Candidates: 10 crystals of space group Cmc2_1. The minimum direct gap of each is calculated in turn with G0W0@PBE in VASP until one reaches 6.27 eV within 0.10 eV. The geometries used here come from an earlier relaxation with rev-vdW-DF2. The table below gives the mean atomic mass of every candidate, which is known beforehand.

```
candidate  mean atomic mass (u)
GeO                          44
GePbO2                       78
GeSnO2                       56
ClF3                         23
ZnSnO2                       54
SnO                          67
BrF3                         34
SnPbO2                       89
IF3                          46
ZnGeO2                       43
```

Earlier results for crystals of space group Cmc2_1 show that a higher mean atomic mass mostly goes with a smaller minimum direct gap. This guides the choice among crystals of space group Cmc2_1.

The search starts with SnO, which gives 2.05 eV. Since the value falls short of the target, ClF3 is chosen next for its lower mean atomic mass of 23 u. Result: 6.33 eV. This crystal meets the target of 6.27 eV within tolerance. The search ends after two runs.